### Films with (110) faces screened for a given ionisation energy

The question was which of 8 films with (110) faces would give an ionisation energy of 5.36 eV, with a tolerance of 0.07 eV. Candidates were calculated one after the other with PBEsol in GPAW 26.7.0 with local orbitals. The calculations started from crystal structures that had been relaxed with r2SCAN.

We started from the band gap of the candidates, which earlier calculations had already provided, as given below.

| candidate | crystal structure | film | band gap (eV) |
|---|---|---|---|
| Ta2O5(110) | C2/c | 9.1 Å | 2.889 |
| SnPbTe2(110) | P4/mmm | 12.7 Å | 0.751 |
| Ba2YNbO6(110) | Fm-3m | 9.0 Å | 2.214 |
| CdGeP2(110) | I-42d | 6.1 Å | 0.633 |
| SiGe(110) | zinc blende | 3.9 Å, H-capped | 2.200 |
| SiO2(110) | C222_1 | 4.4 Å | 6.077 |
| BAs(110) | zinc blende | 15.2 Å | 0.296 |
| MgGeP2(110) | I-42d | 6.1 Å | 0.534 |

Among films with (110) faces, earlier results indicated that the ionisation energy was mostly higher where the band gap was larger. The search was guided by this.

We started with MgGeP2(110), which gave 5.27 eV. The value fell short of the target, so the search turned to a crystal with a larger band gap, CdGeP2(110) at 0.633 eV. The result was 5.37 eV. This was the crystal in question, found after two runs.